Number of layers as a control on the minimum direct gap of GaS (R-3m)

For GaS (R-3m), the question is which number of layers yields a minimum direct gap of 1.78 eV within 0.04 eV. Calculations with PBE+D3(BJ), carried out in Quantum ESPRESSO, provide the answer. Calculations are available only at the following settings: 1, 2, 3 and 4 layers.

A first calculation at 4 layers gives a value of 1.65 eV. With the extreme setting already giving too low a value, the search can only proceed in one direction. The next run therefore uses 3 layers, and the value it gives is 1.78 eV. The value falls within the tolerance, and the search stops here, having used two runs.